## Finding the biaxial strain in the (0001) plane that gives In6As5N (P31m) a chosen in-plane stress

Our goal is an in-plane stress of 1.475 GPa for In6As5N (P31m), within 0.300 GPa, and the setting we can change is the biaxial strain in the (0001) plane. We find it by running PBEsol calculations in VASP. It helps to know from the start that runs are possible only at -2.4, -1.2, +1.2 and +2.4 % and at no setting in between.

We begin at -2.4 %. This first run gives -3.343 GPa. Let us use what we know from physics. The current value is too low, and more stretching needs more tensile stress. That points us toward -1.2 %, and the calculation gives -1.616 GPa. A straight line through the last two runs reaches the target at about +0.9 %. The nearest setting available is +1.2 %, and it gives 1.475 GPa. Because this is within the tolerance, the search is finished after three runs.